Among 11 crystals with the Heusler structure, we search for a maximum zone-centre phonon frequency without LO shift of 384 cm⁻¹, with a tolerance of 6 cm⁻¹. The maximum zone-centre phonon frequency without LO shift is calculated for one candidate after another, with PBE in VASP. The mean atomic mass of each candidate is already known. It is listed below.

```
candidate  mean atomic mass (u)
ZnAl2Pd                    56.4
MnNi2Sn                    72.8
TiCo2Mo                    65.4
TiAl2Co                    40.2
Ru2SiAs                    76.3
LiInAg2                    84.4
LiGaAg2                    73.1
Li2AlAg                    37.2
AlFe2Mo                    58.7
LiGa2Ag                    63.6
TiHgPt2                   159.7
```

The choice was guided by earlier results for crystals with the Heusler structure. In that group, those with a higher mean atomic mass mostly have a lower maximum zone-centre phonon frequency without LO shift.

For TiAl2Co, the first candidate, we get 349 cm⁻¹.

This is too low. So we pick a crystal with a lower mean atomic mass: Li2AlAg, with 37.2 u. It gives 387 cm⁻¹.

This is within the tolerance. So this crystal is the one, found after two runs.